This search looks for the share of S replaced by As that gives TaInSe2S2 (P2_1/c) a lattice parameter b of 6.34 Å, allowing 0.01 Å. All runs are done in the unnamed code with PBEsol. The available settings are restricted to 0, 6.25, 12.5 and 25 %.

A first calculation at 12.5 % gives 6.40 Å. Above target. To find the direction, the next run is made at 25 %, which gives 6.42 Å. The value moved away from the target, so the setting is changed the other way, to 0 %. Result: 6.34 Å. With this result inside the tolerance of the target, the search is complete.